Search over thickness of a film with (100) faces for a wanted mean nearest-neighbour distance of TaMo (Cmmm)

The question was which thickness of a film with (100) faces gave TaMo (Cmmm) a mean nearest-neighbour distance of 2.697 Å, within 0.003 Å. It was answered with calculations using PET-OMat-S in UPET. Only the settings 6.4, 8, 9.6 and 11.2 Å were available for the runs.

Starting at 6.4 Å, the calculated value was 2.650 Å. The first run sat at one end of the range of settings and fell short of the target. With settings left on one side only, 9.6 Å was chosen next. It gave 2.697 Å. The result lay close enough to the target of 2.697 Å, so the search stopped here.